At which biaxial strain in the (001) plane does Ba2Sr2Si5Sn3 (Cm) have a mean nearest-neighbour distance of 2.7798 Å? Tolerance 0.0010 Å. Runs use PBE in CP2K. The available settings are -3, -2, -1 and 0 %. Nothing in between can be run.

First run at -2 %: 2.7648 Å.
-1 % is next, because stretching a crystal usually moves its atoms apart and the value so far is too low. It gives 2.7728 Å.
From a straight line through the last two results: about -0.1 %. Nearest setting, 0 %, gives 2.7805 Å.
Close enough to 2.7798 Å. Search done after three runs.

The runs above, listed in order:

| strain (%) | mean nearest-neighbour distance (Å) |
|---|---|
| -2 | 2.7648 |
| -1 | 2.7728 |
| 0 | 2.7805 |